Searching crystals of four elements for a wanted maximum zone-centre phonon frequency without LO shift

The question is which of 14 crystals of four elements has a maximum zone-centre phonon frequency without LO shift of 380.7 cm⁻¹, to within 20.0 cm⁻¹. To answer it, we calculate the maximum zone-centre phonon frequency without LO shift candidate by candidate, using PBEsol in the unnamed plane-wave code.

Here is the mean atomic mass of each candidate, which is already known:

| candidate | structure | mean atomic mass (u) |
|---|---|---|
| AlGaBiAs | P3m1 | 95.2 |
| Li2HgSiTe4 | I-42m | 94.1 |
| Ba3ZrPb2O9 | P4/mmm | 70.8 |
| SrReTeO6 | P312 | 55.3 |
| LiAlCd2Se4 | I-42m | 71.8 |
| Ga4SbAs2P | R3m | 72.7 |
| HfNbPb2O6 | P4/mmm | 78.2 |
| Ca2TaBiO6 | Pmm2 | 56.6 |
| Al2Au2SeS3 | C2 | 77.9 |
| Ta2NbVN4 | Pmm2 | 70.2 |
| LuScNb2O8 | I-4m2 | 44.5 |
| Ba2ZrTiO6 | P4mm | 51.0 |
| Al4CoNiPt2 | Amm2 | 77.0 |
| TiRuWC | P-6m2 | 86.2 |

Earlier results for crystals of four elements show that those with a higher mean atomic mass mostly have a lower maximum zone-centre phonon frequency without LO shift. We use this to guide our choice.

The first candidate is Ba2ZrTiO6, which gives 754.0 cm⁻¹. Since the result is too high, the next candidate should have a higher mean atomic mass. We take HfNbPb2O6 (78.2 u) and get 684.6 cm⁻¹. We are above the target, which points to a higher mean atomic mass. The next candidate is AlGaBiAs, with a mean atomic mass of 95.2 u, and it gives 341.3 cm⁻¹. With a straight line through the last two results, the target should be at a mean atomic mass of about 93.2 u. Nearest to that among the rest is Li2HgSiTe4, at 94.1 u, which gives 374.1 cm⁻¹. So this is the crystal we were looking for, and the search stops here after four runs.